**Share of W replaced by Nb as a control on the formation energy of W4Te3S5 (Cm)**

Which share of W replaced by Nb gives W4Te3S5 (Cm) a formation energy of -0.838 eV/atom, within 0.020 eV/atom? We answer this with PBE+D3(BJ) calculations in the unnamed code. Here the calculation accepts only a few settings, namely 0, 25, 50, 75 and 100 %.

A first calculation at 100 % gives -0.909 eV/atom. Our first choice is the setting at one end of the range, and the result is too low. Only one side is left to search. We continue with 75 %, which gives -0.826 eV/atom. We are now within the tolerance, so no further run is needed. The search takes two runs in total.